### Target mean nearest-neighbour distance of CdTe (wurtzite) and the corresponding biaxial strain in the (11-20) plane

The question is at which biaxial strain in the (11-20) plane the mean nearest-neighbour distance of CdTe (wurtzite) comes to 2.884 Å, within 0.002 Å. It was answered by calculations with SevenNet-l3i5 using SevenNet. Only the values 0, +1, +2 and +3 % can be sampled in the calculations.

The calculation at +1 %, the first of the series, gave 2.874 Å. Because stretching a crystal usually moves its atoms apart, a value that is too low indicates on which side the next setting should lie. Accordingly, +3 % was tried, with a result of 2.890 Å.

By a linear estimate, the target is reached at about +2.2 %. The run at the nearest setting, +2 %, yielded 2.881 Å. The search was concluded without success. Neighbouring settings +2 % and +3 % give results on either side of 2.884 Å, but outside the tolerance. A linear estimate puts the target at roughly +2.3 %, while the best available result is 2.881 Å, for +2 %.